For Zr5Si2C3 (R-3m), the aim is a mean nearest-neighbour distance of 2.380 Å, within 0.002 Å, and the pressure needed for it is sought through calculations with LDA in the unnamed plane-wave code. Runs could be performed at 0, 3, 6 and 12 GPa and at no other settings.

At 12 GPa, the first run yields 2.337 Å.

The value so far was too low. Since pressure usually brings the atoms closer together, the next run moved to 6 GPa, which gave 2.356 Å.

Drawing a straight line through the last two results puts the target near -1.6 GPa, so the next run is at 0 GPa, the closest setting available. It gives 2.379 Å.

The result falls within the tolerance, which concluded the search.